This section asks one question. What share of Br replaced by I gives Cs2SnPbBr6 (P4/mmm) a formation energy of −1.168 eV/atom, within 0.010 eV/atom? Runs with PBEsol in VASP 6.6.1 settle it. We can compute results at 0, 16.7, 66.7, 83.3 and 100 %, and at no other setting.

At 66.7 %, the first run yields −1.209 eV/atom.

This is too low. One run does not show which way to go. So a second run is made at 0 %. It gives −1.382 eV/atom.

A straight line through the last two runs reaches the target at about 83 %. The nearest available setting is 83.3 %. It gives −1.172 eV/atom.

This is close enough to the target of −1.168 eV/atom. The search stops here.